The target is a mean nearest-neighbour distance of 1.9326 Å for WSiC2 (P3m1), within 0.0020 Å. The setting to vary is the biaxial strain in the (10-10) plane. Each run uses PBE in VASP. The search is limited to the settings -2.4, -1.2, 0, +1.2 and +2.4 %.

The search begins at 0 %. This gives 1.9471 Å. The value so far is too high. We know that stretching a crystal usually moves its atoms apart. The next setting is therefore -2.4 %. It gives 1.9204 Å. A straight line through the last two runs reaches the target at about -1.3 %. The nearest available setting is -1.2 %. It gives 1.9331 Å. This is close enough. The search is complete after three runs.